**Screening crystals of four elements for a given band gap**

The aim is to find, among 8 crystals of four elements, one whose band gap equals 1.1 eV within 0.1 eV. Candidates are calculated one at a time with PBEsol+D3, using SIESTA 5.4.2. The geometries entering these calculations had been relaxed with r2SCAN. For each candidate, the mean atomic mass is available in advance, as listed below.

| candidate | mean atomic mass (u) |
|---|---|
| AlGa6InN8 (P1) | 42.0 |
| Ba3AsPO8 (R3m) | 49.7 |
| RbSn2N3O12 (R-3) | 30.9 |
| AlGaAg2S4 (I-4) | 55.1 |
| InSiCN (P3m1) | 42.2 |
| Cd6TeSe3S2 (Pm) | 91.9 |
| AlGa2Ag3S6 (P31c) | 56.9 |
| AlGa2In3P6 (Pm) | 58.1 |

Earlier results for crystals of four elements show that those with a higher mean atomic mass mostly have a smaller band gap. This guides the choice of candidates.

1. As the first candidate, Ba3AsPO8 has a band gap of 4.3 eV.
2. This is above the target, so a crystal with a higher mean atomic mass is next: Cd6TeSe3S2, with 91.9 u. It gives 0.4 eV.
3. Being below the target, the result calls for a lower mean atomic mass. The next candidate, AlGa2Ag3S6 at 56.9 u, gives 1.1 eV.

It is the crystal that was looked for, and the search ends here.